# Tuning the mean nearest-neighbour distance of Y3AlO6 (R3) through the share of Y replaced by In

It is to be determined at which share of Y replaced by In a mean nearest-neighbour distance of 2.020 Å ± 0.002 Å is obtained for Y3AlO6 (R3). SevenNet-0 calculations are run in SevenNet 0.13.0 for this. Runs can be performed at the following settings only: 0, 33.3, 66.7 and 100 %.

At 66.7 %, a value of 2.034 Å is found in the first run. The value is too high. Since the direction is not yet known, 100 % is tried next, and 2.021 Å is obtained. Since the tolerance is satisfied, the search stops at this point, after two runs.